Here the aim is to adjust the pressure until the change in volume per atom of TaNbAl4Ni2 (Cm) comes within 0.2 % of -1.8 %. Each run is a calculation with RPBE in SIESTA. The calculations can be carried out only at the following settings: 2.5, 5, 7.5 and 10 GPa.

Our starting point is 5 GPa, which gives -3.3 %. The value is below the target, but one run alone does not show which way to move. A second run at 2.5 GPa yields -1.8 %. This lies within the tolerance, and we stop the search at this point.